### Selecting among crystals that contain aluminium by density of states near the Fermi level

The question is which of 9 crystals that contain aluminium has a density of states near the Fermi level of 0.327 states/eV per atom, within 0.006 states/eV per atom. The density of states near the Fermi level is calculated with PW91 in GPAW 26.7.0, one candidate at a time. Values of the volume per atom, known from earlier calculations, are given for each candidate in the table below.

| candidate | structure | volume per atom (Å³) |
|---|---|---|
| TiAlNi2 | Heusler | 12.81 |
| AlNiCu | I4mm | 12.20 |
| AlNi | CsCl type | 12.11 |
| Al2Au | antifluorite | 18.59 |
| ScAl3 | Cu3Au type | 17.33 |
| AlNiAg | I4mm | 14.21 |
| TaAl3 | I4/mmm | 15.98 |
| Al2Ga | CdI2 type | 17.30 |
| LiAl3 | Cu3Au type | 16.44 |

Earlier results for crystals that contain aluminium show that those with a larger volume per atom mostly have a lower density of states near the Fermi level, and this guides the choice of candidates.

TiAlNi2 comes first and gives 0.868 states/eV per atom. With the result above the target, the search moves to a larger volume per atom and takes Al2Au (18.59 Å³), which gives 0.306 states/eV per atom. With the result below the target, the search moves to a smaller volume per atom and takes ScAl3 (17.33 Å³), which gives 0.329 states/eV per atom. The search therefore ends here, with this crystal as the one sought.